**Mean nearest-neighbour distance of BaBiO3 (C2/m) as a function of biaxial strain in the (100) plane**

Task: find the biaxial strain in the (100) plane at which BaBiO3 (C2/m) has a mean nearest-neighbour distance of 2.275 Å, give or take 0.001 Å. Each run uses r2SCAN+D4 in VASP. The available settings are 0, +1, +2 and +3 %. No others can be run.

A first calculation at +1 % gives 2.269 Å.

So far the value is too low. Since stretching a crystal usually moves its atoms apart, the search moves to +2 %. The result is 2.275 Å.

This meets the target of 2.275 Å. We stop here.